Which of 9 crystals that contain zinc has a minimum direct gap of 4.754 eV (tolerance 0.200 eV)? Candidates are evaluated sequentially with PBE0 in VASP. The calculations used structures relaxed at the r2SCAN level. For guidance, the already known mean atomic mass of the candidates is tabulated below.

```
candidate,mean atomic mass (u)
MgZn2Se2S (Imm2),57.5
ZnCd2Hg3Te3S3 (Cm),114.2
Mg2ZnO3 (P6_3/mmc),27.0
Zn5SeS4 (I-4m2),53.4
Zn5Te2Se2S (Imm2),77.2
Zn2HgSe2S (Imm2),86.9
Mg3Zn3Al4N8 (C2),27.2
ZnCO3 (R-3c),25.1
MgSc4ZnO8 (F-43m),28.4
```

The selection is guided by earlier results for crystals that contain zinc: in these, the minimum direct gap mostly falls as the mean atomic mass rises.

The first candidate, ZnCd2Hg3Te3S3, gives a minimum direct gap of 0.804 eV. The last value lies below the target. Moving to a lower mean atomic mass, Zn5SeS4 (53.4 u) is calculated, and 3.721 eV is obtained. From a linear fit to the last two results, the target corresponds to a mean atomic mass near 31.9 u. MgSc4ZnO8, at 28.4 u, is calculated next: 6.108 eV. The search ends without a match. Based on the results so far and the rule guiding the search, the sought crystal should have a mean atomic mass between 28.4 u and 53.4 u, but none of the untried candidates falls in this range. The closest result is that of Zn5SeS4, with 3.721 eV.